We search 10 crystals with the rock-salt structure for a bulk modulus of 104.79 GPa, allowing 9.00 GPa. The bulk modulus of each candidate is computed separately with r2SCAN in VASP. Known values of the volume per atom, from earlier calculations, are as follows:

```
candidate  volume per atom (Å³)
TaAs                       18.0
CdTe                       28.2
EuO                        16.0
GeSn                       23.6
YP                         22.9
AlN                         8.2
LuS                        19.4
InS                        22.4
YS                         21.1
BN                          5.3
```

Earlier results for crystals with the rock-salt structure show that those with a larger volume per atom mostly have a lower bulk modulus. This guides the choice of candidates. The calculation for LuS, the first candidate, yields a bulk modulus of 114.05 GPa. Since the value is above the target, we turn to YS, with a larger volume per atom of 21.1 Å³. It returns 100.50 GPa. That meets the target of 104.79 GPa within the tolerance. The search ends here, after two runs.